Using CHGNet 0.3.0 in the chgnet package, I searched for the biaxial strain in the (100) plane at which Sr2TiNbO6 (P4/mmm) has a density of 5.20 g/cm³, to within 0.01 g/cm³. The available runs cover -0.8, 0, +0.8 and +1.6 % and nothing in between.

The run at +1.6 % comes out at 5.14 g/cm³. With the value too low, I used what is known from physics: stretching a crystal usually lowers its density. That pointed me to +0.8 %, and the run gave 5.20 g/cm³. That is within the tolerance, so I ended the search here after two runs.